We search for the share of Mg replaced by Cd that brings the formation energy of Mg2ZnO3 (C2/m) to -1.21 eV/atom within 0.06 eV/atom, using MACE-MPA-0 in MACE. Runs are available at 0, 25, 50, 75 and 100 % and at no other setting.

Our first run uses 50 % and returns -1.75 eV/atom. The value lies below the target. With only one run, the direction is unclear, so a second run at 75 % follows and gives -1.47 eV/atom. The last two runs define a straight line that hits the target at about 98 %. We calculate at the nearest available setting, 100 %, which gives -1.21 eV/atom. The result lies within the tolerance, which ends the search after three runs.

The table below lists every run described above, in the order we carry them out.

| share replaced (%) | formation energy (eV/atom) |
|---|---|
| 50 | -1.75 |
| 75 | -1.47 |
| 100 | -1.21 |